To establish the biaxial strain in the (0001) plane that gives Ag3AsO3 (R3c) an in-plane stress of −2.144 GPa (tolerance 0.200 GPa), a series of PBEsol calculations was performed with VASP. Runs are available at -2, -1, +1 and +2 % and at no other settings.

The search started at +2 %, where the value obtained was 1.782 GPa. It is known that more stretching needs more tensile stress. With the current value too high, the search moved to +1 %, where the result was 0.955 GPa. The last two results, joined by a straight line, point to about −2.7 %. A calculation at the nearest available setting, −2 %, gave −2.110 GPa. The result is within the tolerance, and no further runs were needed. In total the search took three runs.